Problem: at which share of Al replaced by Ga does the lattice parameter a of AlAgS2 (P3m1) reach 3.5398 Å, to within 0.0040 Å? This is answered by calculations with r2SCAN in VASP. Calculations can only be run at the following settings: 0, 33.3, 66.7 and 100 %.

Starting at 33.3 %, the calculation gives 3.5320 Å.

The value is below the target. With a single run the direction is unknown, so we try 66.7 %, which gives 3.5500 Å. The target of 3.5398 Å falls between the results for 33.3 % and 66.7 %, which are adjacent settings, yet neither result is within the tolerance. We therefore report the closest, 33.3 %, at 3.5320 Å. Linear interpolation between the two places the target at roughly 48 %.